Let us find the pressure at which Al7GaN8 (Cm) reaches a mean nearest-neighbour distance of 1.883 Å, to within 0.001 Å. We try settings one at a time, calculating each with the chgnet package at the CHGNet 0.3.0 level. Keep in mind that results can be obtained for 0, 2.5, 5 and 7.5 GPa only, so those are the settings we can check.

The first run, at 0 GPa, gives 1.905 Å.
With the result too high, we use a piece of physics: pressure usually brings the atoms closer together. That puts the next setting at 5 GPa, and the calculation gives 1.890 Å.
A straight line through the last two runs reaches the target at about 7.3 GPa. The nearest available setting is 7.5 GPa, and it gives 1.883 Å.
We are within the tolerance now, and the search stops.